# Target minimum direct gap for HfS2 (CdI2 type): search over biaxial strain in the (0001) plane

The aim is to find the biaxial strain in the (0001) plane at which HfS2 (CdI2 type) has a minimum direct gap of 1.749 eV, to within 0.010 eV. Calculations use PBE+D3(BJ) in GPAW 26.7.0. The setting can take the values -3.6, -2.4, -1.2 and 0 %, and runs at intermediate settings are not possible.

Starting from -3.6 %, the calculation returns 1.420 eV. Run one was made at the edge of the available settings. Its value was too low, which leaves settings on one side only. Setting -1.2 % comes next and gives 1.725 eV. The last step went the right way but not far enough, so we continue to 0 %. It gives 1.787 eV. No setting meets the tolerance. The target of 1.749 eV lies between the results for -1.2 % and 0 %, which are neighbouring settings, but neither is close enough. The nearer one is -1.2 %, with 1.725 eV. A straight line between the two results reaches the target at about -0.7 %.

All runs so far are collected below in the order they were carried out.

```
strain (%)  minimum direct gap (eV)
-3.6                          1.420
-1.2                          1.725
0                             1.787
```